Finding the biaxial strain in the (001) plane at which the minimum direct gap of SiGeO4 (C2) is 5.753 eV, within 0.010 eV, took several HSE06@PBE calculations in GPAW, which I describe below. For the structures, I took the ones previously relaxed with PBEsol. The settings open to us are -0.75, 0, +0.75 and +1.5 %, and no other values can be run.

At +0.75 %, the first calculation came out at 5.844 eV. Since the result was too high and one point alone gives no direction, I added a run at 0 %, which came out at 5.916 eV. A straight line through the last two runs reaches the target at about +1.70 %, and the nearest setting available is +1.5 %, which gave 5.749 eV. Since this lies within the tolerance, the search was complete after three runs.